Target: a mean nearest-neighbour distance of 3.091 Å, within 0.040 Å. Candidates: 12 crystals that contain tin. Method: rev-vdW-DF2 in VASP 6.6.1, one candidate per run. Candidates, with their mean atomic mass as already known:

```
candidate    structure  mean atomic mass (u)
SnTeSe           P-3m1                 108.4
TaSnPbC           P3m1                 129.7
SnTe         NiAs type                 123.2
SnPb3O4             Pm                 100.5
Cd3SnTeSe3        Pmmm                 102.6
HfSi3SnC3         P3m1                  52.2
TiSnSe3S            Pm                  72.6
Si4Ge2SnC3        P3m1                  41.2
ZrVSnSe6          P3m1                  81.6
Si2SnC             R3m                  46.7
ZrSn3Se4S4        P3m1                  74.3
SnF2        P2_12_12_1                  52.2
```

The choice of the next candidate follows a trend from earlier results for crystals that contain tin: where the mean atomic mass is higher, the mean nearest-neighbour distance is mostly larger as well. The first candidate is Cd3SnTeSe3. Its mean nearest-neighbour distance comes out as 2.827 Å. Too low. A crystal with a higher mean atomic mass is chosen, SnTe (123.2 u), and gives 3.207 Å. Linear estimate from the last two results: a mean atomic mass of about 116.9 u. The closest remaining candidate is SnTeSe, at 108.4 u. Result: 2.909 Å. After three runs, the search stops without a result. The target was 3.091 Å. The results and the search rule place the mean atomic mass of the wanted crystal between 108.4 u and 123.2 u, and none of the remaining candidates has a mean atomic mass in this interval. The nearest value came from SnTe, at 3.207 Å.